Which of 12 crystals of space group Imm2 has a maximum zone-centre phonon frequency without LO shift of 231.7 cm⁻¹, within 20.0 cm⁻¹? To answer this, the maximum zone-centre phonon frequency without LO shift is computed with MACE-MPA-0, using MACE, for one candidate at a time.

For each candidate, the volume per atom has already been calculated. These values are given in the table that follows.

| candidate | volume per atom (Å³) |
|---|---|
| Zn3Te2Se | 27.649 |
| LaYAl2O6 | 10.844 |
| CdCu3Sn2O8 | 12.736 |
| TiSnPb2O6 | 13.633 |
| LuGaO3 | 11.386 |
| Sc4In2BN7 | 11.586 |
| KNa2AuO2 | 21.276 |
| K2La2Sb2O | 30.208 |
| Hf3Sn3N8 | 13.350 |
| LaLuAl2O6 | 10.681 |
| BaZrAu2Se4 | 31.679 |
| BaCaNb2O6 | 13.538 |

For crystals of space group Imm2, earlier results show a general trend: where the volume per atom is larger, the maximum zone-centre phonon frequency without LO shift is mostly lower. This trend guides the choice. The calculation for LuGaO3, the first candidate, gives 722.9 cm⁻¹. Because the last result is too high, the search moves to a crystal with a larger volume per atom, namely BaZrAu2Se4 (31.679 Å³). The result is 231.3 cm⁻¹. This crystal meets the target of 231.7 cm⁻¹ within the tolerance, and the search ends after two runs.